Among 9 point defects in crystals that contain scandium, I looked for one with a maximum gap near the Fermi level of 0.846 eV, within 0.100 eV, calculating the maximum gap near the Fermi level with r2SCAN in the unnamed code for one candidate at a time. Earlier calculations provide the distance to the site's neighbours for all of the candidates, which I list here.

| candidate | crystal structure | defect | mean distance to neighbours (Å) |
|---|---|---|---|
| CaSc2O4 | Cmcm | Y-doped, cell of 42 atoms | 2.34 |
| Sc4In3N7 | C2/m | Sn-doped, cell of 28 atoms | 2.23 |
| ScN | zinc blende | Al-doped, cell of 32 atoms | 1.95 |
| Sc3InN4 | C2/m | Sn-doped, cell of 32 atoms | 2.24 |
| Sc2Ge2O7 | C2/m | S-doped, cell of 33 atoms | 2.11 |
| Y3Sc4N7 | C2/m | 12.5% Ca | 2.44 |
| Sc3GaO6 | R-3 | Cd-doped, cell of 40 atoms | 2.22 |
| Y2ScInN4 | I-4m2 | Ti-doped, cell of 32 atoms | 2.22 |
| ScInSe2 | R3m | Sb-doped, cell of 52 atoms | 3.01 |

In earlier results for point defects in crystals that contain scandium, the distances to the site's neighbours and maximum gaps near the Fermi level mostly move in opposite directions, a larger distance to the site's neighbours going with a smaller maximum gap near the Fermi level. I used this when choosing among the candidates. For S-doped Sc2Ge2O7, the first candidate, the result was 4.214 eV. Since this exceeds the target, I turned to a crystal with a larger distance to the site's neighbours, namely Sb-doped ScInSe2 (3.01 Å), and obtained 0.383 eV. The result being too low, the next candidate was Y3Sc4N7 with 12.5% Ca, which has a smaller distance to the site's neighbours (2.44 Å). It gave 0.631 eV. Since this falls short of the target, I turned to a crystal with a smaller distance to the site's neighbours, namely Y-doped CaSc2O4 (2.34 Å), and obtained 3.206 eV. I regret that the search ended without finding a crystal that meets the requirement. By the rule that guided it and by the results obtained, the distance to the site's neighbours of the wanted crystal should fall between 2.34 Å and 2.44 Å. No untried candidate lies in that interval. Of all the crystals computed, Y3Sc4N7 with 12.5% Ca came closest, with 0.631 eV.